Goal: find the thickness of a film with (11-20) faces that brings the surface energy of TiMoN2 (P-6m2) to 2.573 J/m² within 0.004 J/m², using PBE calculations in VASP 6.6.1. I can run the calculation at 4.3, 5.7, 7.2 and 8.6 Å and at no other setting.

A first calculation at 4.3 Å yields 2.610 J/m². The first run was at the end of the setting range, and its value was too high. With only one direction left, I moved to 5.7 Å, which gave 2.574 J/m². This meets the target: at 5.7 Å the result is 2.574 J/m². The search took two runs.